My question here is simple: what biaxial strain in the (0001) plane brings the maximum zone-centre phonon frequency without LO shift of Se (P3_121) to 207.4 cm⁻¹, give or take 0.6 cm⁻¹? To find out, I ran PET-OMat-S+D3(BJ) calculations in UPET 0.3.1. Only the following settings could be computed: -3, -1.5, 0, +1.5 and +3 %.

At +1.5 %, the result is 209.7 cm⁻¹. The result is too high, and I do not yet know which way to turn. At -1.5 %, I get 204.6 cm⁻¹. The linear estimate from the last two runs is about +0.1 %. The nearest setting I can use is 0 %, which gives 207.2 cm⁻¹. This is within the tolerance, so the search is over.

Here is the full record of those runs, in the order they were made.

```json
[
  {"strain (%)": 1.5, "max. phonon at Γ, no LO shift (cm⁻¹)": 209.7},
  {"strain (%)": -1.5, "max. phonon at Γ, no LO shift (cm⁻¹)": 204.6},
  {"strain (%)": 0, "max. phonon at Γ, no LO shift (cm⁻¹)": 207.2}
]
```